The target is a volume per atom of 5.58 Å³ ± 0.01 Å³ for C (diamond). The strain along [001] under uniaxial stress is varied, and each setting is evaluated with AIREBO in LAMMPS 22 Jul 2025. The runs are restricted to the settings -1, 0, +1 and +2 %.

The first run, at 0 %, gave 5.62 Å³.

Because stretching a crystal usually gives it more volume, a result that is too high indicates on which side the next setting lies. -1 % was therefore run, giving 5.58 Å³. The target of 5.58 Å³ is thereby met within the tolerance, and the search was stopped.